Among 12 crystals that contain germanium, which one has an effective hole mass close to 0.816 mₑ? We accept anything within 0.090 mₑ. Each run is an LDA calculation in SIESTA. The table below lists the band gap for each candidate. These values come from earlier calculations.

```
candidate     structure  band gap (eV)
Mg2SiGeO6            R3          4.587
MgGe2SnO4          I4mm          0.727
In2SiGeO7            Cm          2.435
Sc2Ge2Te5         P-3m1          0.455
LiGeBS4             I-4          2.276
ScNbSiGeO8        I-4m2          3.105
Ti2PdPtSiGe        Pmm2          0.838
Si3GeO8            Pmmm          3.865
Zn2GeSnO6          C2/m          1.578
ScGeBiTe4           R3m          0.479
Mg4Si2GeSnN8         P1          2.984
SiGe2SnO8          Cmmm          1.668
```

Here is a rule of thumb for crystals that contain germanium. When the band gap is larger, the effective hole mass is mostly larger, too. Earlier results support this, and we use it to choose. Take LiGeBS4 first. It gives 1.234 mₑ. That is too high. So we want a crystal whose band gap is smaller. We take SiGe2SnO8, with a band gap of 1.668 eV. It gives 1.404 mₑ. That is a step back. SiGe2SnO8 moved away from the target, against the trend. So the band gap alone does not decide it. As the last result was too high, the search moved to a smaller band gap and took Ti2PdPtSiGe (0.838 eV), giving 0.774 mₑ. That result falls inside the tolerance. The search ends here with this crystal, after three runs.